The aim is to find the biaxial strain in the (10-10) plane at which MnFeSeS (R3m) has a Fermi velocity of 2.87 ×10⁵ m/s, to within 0.01 ×10⁵ m/s. Each trial setting is calculated with vdW-DF using SIESTA 5.4.2. The structures were not relaxed with the method used for these calculations. They come from an earlier relaxation with PBEsol. Runs are available at -2.4, -1.2, 0, +1.2 and +2.4 % and at no other settings.

The search opens with a run at -1.2 %, which gives 3.04 ×10⁵ m/s. The value lies above the target. One point does not show the direction of change, so we try 0 % next and get 3.02 ×10⁵ m/s. The change was in the right direction but too small. Going further, to +2.4 %, gives 2.87 ×10⁵ m/s. The result is close enough to the target of 2.87 ×10⁵ m/s, and no further runs are needed.

Each of the runs above appears in the table below, in the order it was made.

| strain (%) | mean Fermi velocity (×10⁵ m/s) |
|---|---|
| -1.2 | 3.04 |
| 0 | 3.02 |
| 2.4 | 2.87 |